A minimum direct gap of 0.773 eV, within 0.070 eV, is sought among 12 crystals that contain gallium. The minimum direct gap of each candidate is obtained separately from an LDA calculation in Quantum ESPRESSO. The geometries are taken from an earlier relaxation carried out with rev-vdW-DF2. The following table lists the candidates with the mean atomic mass of each, taken as known.

\begin{tabular}{lr}
\hline
candidate & mean atomic mass (u) \\
\hline
Ga2Ge2O5 (P-3m1) & 41 \\
AlGa3B2N6 (Amm2) & 28 \\
Al2GaBN4 (Pmm2) & 24 \\
AlGa2BN4 (P3m1) & 29 \\
Ga2PBr (R3m) & 63 \\
Ga2PBr (P-6m2) & 63 \\
ScGa2BN4 (P3m1) & 31 \\
Ga2PCl (R3m) & 51 \\
AlGaB2N4 (Pmm2) & 22 \\
GaB3P2N2 (P3m1) & 24 \\
YGa2BN4 (P3m1) & 37 \\
Ga2PF (R3m) & 47 \\
\hline
\end{tabular}

The choice is guided by earlier results for crystals that contain gallium, in which the minimum direct gap mostly falls as the mean atomic mass rises. The search opens with Ga2Ge2O5, for which the result is 0.926 eV. To bring the result down, a crystal with a higher mean atomic mass is needed, and Ga2PF, with a mean atomic mass of 47 u, gives 0.796 eV. The value is close enough to the target of 0.773 eV, so the search ends with this crystal.